We want a density of 10.04 g/cm³ for NiPtSiGe (Pmn2_1), within 0.02 g/cm³. The setting to change is the biaxial strain in the (001) plane. All runs are PET-OMat-S calculations in UPET 0.3.1. We can only run the calculation at -1.2, 0, +1.2 and +2.4 %. No other settings are available.

The first run, at 0 %, gives 10.10 g/cm³. The last run gives a value that is too high. The next setting follows from the fact that stretching a crystal usually lowers its density. It is +2.4 %, and it gives 9.89 g/cm³.

A linear estimate puts the target at about +0.7 %. We choose the nearest setting, +1.2 %. The run gives 9.99 g/cm³. We end with the pair 0 % and +1.2 %. They are neighbours, and their results lie on either side of 10.04 g/cm³. Neither is within the tolerance. The closer one is +1.2 %, at 9.99 g/cm³. Along a straight line between the two results, the target would be reached at about +0.7 %.

Each run is shown below, in the order in which it was made.

```
strain (%)  density (g/cm³)
0                     10.10
2.4                    9.89
1.2                    9.99
```